Calculations with r2SCAN in VASP are made, candidate by candidate, to find which of 11 crystals of space group Pmmm reaches a transverse speed of sound of 1.831 km/s within 0.100 km/s.

The mean nearest-neighbour distance of each candidate is known from earlier calculations and is listed below.

```
candidate   mean nearest-neighbour distance (Å)
VNi4Mo                                    2.496
NiCuO2                                    1.881
Pb4Te2SeS                                 3.145
Ta3AgPtW3                                 2.775
Si3GeO8                                   1.781
GeSnO4                                    1.947
Pb4Te3Se                                  3.192
HfSiGeSnO8                                1.921
SiGe2SnO8                                 1.863
AlNiCuIr                                  2.512
Zr2CN                                     2.298
```

A trend is known from earlier results for crystals of space group Pmmm: a larger mean nearest-neighbour distance mostly goes with a lower transverse speed of sound. It is applied here to guide the choice.

Calculation of the first candidate, NiCuO2, yields 2.492 km/s. With the result too high, GeSnO4 is calculated next, as its mean nearest-neighbour distance of 1.947 Å is larger. The value obtained is 4.159 km/s. For GeSnO4, the result departs from the target, against the expected tendency. This shows that more than the mean nearest-neighbour distance is involved. The search proceeds. As the last value lies above the target, Ta3AgPtW3, with a larger mean nearest-neighbour distance of 2.775 Å, follows. It yields 2.096 km/s. A larger mean nearest-neighbour distance is sought because the last value is too high. The candidate Pb4Te2SeS (3.145 Å) is taken and gives 1.878 km/s. This result is close enough to 1.831 km/s, and the crystal is taken as the one sought. In total, four runs were made.